# Searching crystals of three elements for a given band gap

Using rev-vdW-DF2 in CP2K 2026.2, I calculate the band gap of one candidate at a time until one of 13 crystals of three elements reaches 1.37 eV, within 0.07 eV. All structures come from an earlier relaxation with PBE. I do not need to calculate the mean atomic mass. It is known for all candidates and listed here.

```
candidate,structure,mean atomic mass (u)
HfTiSi4,F222,56
Na3AsS4,P-42_1c,34
Zn6GaSb,P-6m2,73
SrAl3Ga,I-4m2,48
Ta2NbSi6,C222,69
HfSn3O8,Pmmm,55
CdPb2As2,Cmc2_1,135
Ge3Sn3N8,R3,49
Si4GeC5,R3m,25
TaNbAl10,P312,45
In2Pt8As,P4/mmm,170
AlInAs2,P-4m2,73
Y2Si2O7,C2/m,31
```

Earlier results for crystals of three elements show that those with a higher mean atomic mass mostly have a smaller band gap. I use this to guide my choice.

For AlInAs2, the first crystal I calculate, the result is 0.43 eV. To bring the value up, I go to a crystal with a lower mean atomic mass: TaNbAl10 (45 u). It gives 0.00 eV. With TaNbAl10 the value moved the wrong way, which shows that the mean atomic mass is not the only thing that matters. The search goes on. Since the value is too low, I choose a crystal with a lower mean atomic mass, namely Si4GeC5 at 25 u. Its result is 1.76 eV. A linear estimate based on the last two results points to a mean atomic mass of about 29 u. With 31 u, Y2Si2O7 is the closest candidate left. It gives 4.71 eV. The rule of thumb fails for Y2Si2O7: its result lies further from the target. So the mean atomic mass is only part of the picture, and I keep searching. Since the value is too high, I choose a crystal with a higher mean atomic mass, namely Na3AsS4 at 34 u. Its result is 1.41 eV. This candidate is the one I wanted, found after five runs.